This report tracks a search for the pressure that brings the volume per atom of HfRh3 (Cu3Au type) to 15.194 Å³ within 0.040 Å³, using RPBE in GPAW. The available settings are limited to 0, 4, 8 and 12 GPa.

The first result, at 0 GPa, is 15.741 Å³. So far the result is too high, and pressure lowers the volume per atom. The search therefore moves to 4 GPa, giving 15.448 Å³. By a straight line through the last two points, the target lies near 7.5 GPa. At 8 GPa, the closest available, the result is 15.183 Å³. The target, 15.194 Å³, is met within tolerance. Search complete.